Runs with PET-OMAD-S in UPET 0.3.1 are used to find the share of Pb replaced by Sn at which LaPb3 (Cu3Au type) reaches a bulk modulus of 44.4 GPa. A deviation of up to 0.7 GPa is accepted. The settings available for runs are 0, 33.3, 66.7 and 100 %, and no others.

The first run, at 100 %, gives 58.5 GPa. The first run sat at the edge of the available settings. Its value came out too high. All remaining candidates lie on one side, and 33.3 % is next. It yields 48.1 GPa.

A linear estimate from the last two runs points to about 10 %. We run at 0 %, the closest setting available. The result is 44.5 GPa. This is within the tolerance of the target, 44.4 GPa. The search ends here, after three runs.